## Setting the biaxial strain in the (001) plane to match a wanted density for SrZr2PbO6 (I-42m)

Goal of this workflow: a density of 7.180 g/cm³ (within 0.030 g/cm³) for SrZr2PbO6 (I-42m), reached by adjusting the biaxial strain in the (001) plane. Each run is a PBEsol calculation in VASP. Calculations are possible at -3, -1.5, 0, +1.5 and +3 %, and at no other settings.

We start at 0 % and get 6.876 g/cm³. The current result is too low. It is known that stretching a crystal usually lowers its density, so the search continues with −1.5 %. This gives 7.020 g/cm³.

The last two results, joined by a straight line, point to about −3.2 %. Running at the nearest available setting, −3 %, gives 7.164 g/cm³. The result falls within the tolerance, which completes the search.